Target lattice parameter c for MgH2 (rutile): a search over the pressure

This section describes how I searched for the pressure at which the lattice parameter c of MgH2 (rutile) equals 2.98 Å within 0.01 Å, with calculations at the PBEsol level in VASP. Only 0, 2.5, 5 and 7.5 GPa can be used as settings.

At 5 GPa, the first calculation yields 2.96 Å.

At this point the result was too low. It is known that pressure usually shortens the lattice parameters, so the next run used 0 GPa and gave 3.00 Å.

Drawing a straight line through the two most recent results puts the target at roughly 2.5 GPa. The nearest setting I can use is 2.5 GPa. It gives 2.98 Å.

The value is within the tolerance, so the search was complete after three runs.